## Screening crystals that contain germanium for a target minimum direct gap

The goal is a minimum direct gap of 3.787 eV, within 0.200 eV, among 13 crystals that contain germanium. The candidates are calculated one by one with rSCAN in GPAW 26.7.0. Structure relaxation was done separately with PBEsol before the calculations shown here. Below, each candidate is shown with its mean atomic mass, known beforehand.

| candidate | structure | mean atomic mass (u) |
|---|---|---|
| HfSiGeO6 | P2 | 41.7 |
| SiGe | Pmma | 50.4 |
| Si7Ge9 | Pm | 53.1 |
| ZrSiGeO6 | P2 | 32.0 |
| GeO2 | rutile | 34.9 |
| SiGe7 | P3m1 | 67.1 |
| Cs2GeCl6 | Fm-3m | 61.2 |
| SiGe | P3m1 | 50.4 |
| GeTe | R3m | 100.1 |
| SiGe | Imm2 | 50.4 |
| SiGe | Pm | 50.4 |
| GeS2 | I-42d | 45.6 |
| Ge4TeSeS2 | Cm | 70.2 |

Among crystals that contain germanium, a higher mean atomic mass has mostly gone together with a smaller minimum direct gap in earlier results. We use this to choose the next candidate. For ZrSiGeO6, the first candidate, the calculation yields 5.252 eV. Because the result is too high, we choose SiGe (Pmma) next, whose mean atomic mass of 50.4 u is higher. Its value is 0.791 eV. From a straight line through the previous two points, the target should correspond to a mean atomic mass near 38.0 u. GeO2, with 34.9 u, is the closest candidate left and comes out at 2.221 eV. The search is closed without a match. In the course of three runs, the computed results and the search rule together indicated that the crystal we want should have a mean atomic mass between 32.0 u and 34.9 u, yet none of the candidates still left to try has a mean atomic mass in that span. The closest we came was with ZrSiGeO6, at 5.252 eV.